# Biaxial strain in the (0001) plane needed for HfSiC2 (P3m1) to reach a target density

Calculations with revPBE in GPAW were run to find the biaxial strain in the (0001) plane that brought the density of HfSiC2 (P3m1) to 6.95 g/cm³ within 0.01 g/cm³. No runs could be made outside the settings -1.6, -0.8, 0, +0.8 and +1.6 %.

The first run, at 0 %, gave 7.06 g/cm³. Because stretching a crystal usually lowers its density, and because the value so far was too high, the search continued with +0.8 %. This run gave 7.00 g/cm³. By linear estimate from the two latest runs, the target lay near +1.47 %. The next run used +1.6 % and gave 6.95 g/cm³. This satisfied the target value, 6.95 g/cm³, within the tolerance. The search was stopped after three runs.